The aim was to find the thickness of a film with (100) faces that brings the minimum direct gap of Al4GaP5 (I-4) to 1.70 eV, within 0.03 eV. The calculations used HSE06@PBE in GPAW. Structural relaxation was carried out earlier with a separate method, PBEsol. Only the settings 4.3, 8.6, 13 and 17.3 Å can be computed.

The initial run at 8.6 Å resulted in 1.62 eV. Since one run alone gives no direction and the value was too low, a second run followed at 4.3 Å. It yielded 1.28 eV.

The last run moved away from the target, so we went to the opposite side, at 13 Å. This gave 1.69 eV. This lies within the tolerance of the target value. No further runs are needed.